We want to find, among 12 crystals that contain antimony, one with a Young's modulus of 186.9 GPa (within 6.0 GPa). Each candidate is calculated in turn using PBEsol in VASP 6.6.1.

Earlier calculations give the volume per atom for every candidate, listed below.

| candidate | volume per atom (Å³) |
|---|---|
| Ca2MgCd3Sb4 (Cm) | 27.86 |
| Al5Sb3As2 (Imm2) | 26.59 |
| CaPb2Sb2 (P-3m1) | 32.96 |
| Ga4SbAsP2 (Pmm2) | 22.64 |
| Cs2CuSbF6 (P4/mmm) | 19.24 |
| MnIrSb (half-Heusler) | 18.27 |
| KSnSb (P6_3mc) | 35.88 |
| Al4SbAs3 (Pmm2) | 24.41 |
| Li6BiSb (R-3m) | 17.71 |
| B2SbP (P-4m2) | 14.49 |
| BiSb3Te4Se2 (Cm) | 30.53 |
| Sn2SbBr (P-6m2) | 30.79 |

Earlier results show that, for crystals that contain antimony, those with a larger volume per atom mostly have a lower Young's modulus. The choice of candidates follows this.

The first candidate is CaPb2Sb2, with a Young's modulus of 15.3 GPa.

The value is below the target. A crystal with a smaller volume per atom is needed, so I took Li6BiSb (volume per atom of 17.71 Å³), and it gives 60.8 GPa.

This is too low. Going to a smaller volume per atom leads to B2SbP, at 14.49 Å³, which gives 261.0 GPa.

To sum up the three runs: the results and the search rule point to a volume per atom somewhere between 14.49 Å³ and 17.71 Å³ for the crystal we want. Looking through the candidates not yet tried, none has a volume per atom in that interval. The best result so far remains 261.0 GPa, for B2SbP.